### Picking from crystals that contain cobalt the crystal closest to a target transverse speed of sound

Question: which of 14 crystals that contain cobalt has a transverse speed of sound of 2.71 km/s, within 0.05 km/s? We calculate the transverse speed of sound with PET-OMat-S in UPET, one candidate at a time. For each candidate we already have the mean atomic mass:

```
candidate   structure  mean atomic mass (u)
Ti4Co3Ni        Im-3m                    53
CoNiPd2Pt2     P2_1/m                   120
CoPt3Si4           Pm                    95
MnAlCo2      P4_2/mmc                    50
CoCuAg2          Pmm2                    85
AlCo2Ir          Immm                    84
FeCo2Ni          P2/m                    58
ScNbMnCo         P4mm                    63
CoRu3Si3Ge         Pm                    65
Mn2FeCo3P3       Amm2                    48
Al2Co       CdI2 type                    38
Al9Co4Ni2          R3                    40
TiNbCo4          R-3m                    63
Al5CoRh4         P4/m                    61
```

For crystals that contain cobalt, earlier results point one way: a higher mean atomic mass mostly comes with a lower transverse speed of sound. The choice of candidate follows this.

1. The first crystal calculated is ScNbMnCo. Result: 2.92 km/s.
2. Too high, so we go to a higher mean atomic mass: AlCo2Ir (84 u), which gives 2.73 km/s.

So this is the crystal we were looking for.